### A crystal with a chosen shear modulus among crystals that contain zinc

The question is which of 12 crystals that contain zinc has a shear modulus of 37.53 GPa, to within 1.00 GPa. We answer it with MACE-MPA-0+D3(BJ) calculations in MACE 0.3.16, one candidate at a time. The table below lists the mean nearest-neighbour distance of each candidate from earlier calculations.

| candidate | structure | mean nearest-neighbour distance (Å) |
|---|---|---|
| Zn2SiSnO6 | R3 | 1.89 |
| Mg2ZnTe2S | P3m1 | 2.59 |
| Zn3H4O5 | P-3m1 | 1.36 |
| ZrTiZn2O6 | C2/m | 1.95 |
| ZnIn4CdO8 | F-43m | 2.14 |
| ZnH2O2 | P-3m1 | 1.21 |
| ZnSe | P4/nmm | 2.52 |
| Na2ZnSiO4 | C222_1 | 1.84 |
| ZnSnAsP | Cc | 2.43 |
| MgZn2Se3 | P3m1 | 2.48 |
| MgZnCl4 | P2/m | 2.48 |
| Zn4TeSe3 | R3m | 2.47 |

Earlier results for crystals that contain zinc show that those with a larger mean nearest-neighbour distance mostly have a lower shear modulus, and this trend guides the choice among the candidates. For ZnSe, the first candidate, we obtain a shear modulus of 15.50 GPa. To bring the value up, we select Zn2SiSnO6, whose mean nearest-neighbour distance of 1.89 Å is smaller, and obtain 37.63 GPa. This meets the target: Zn2SiSnO6 gives 37.63 GPa, and the search takes two runs.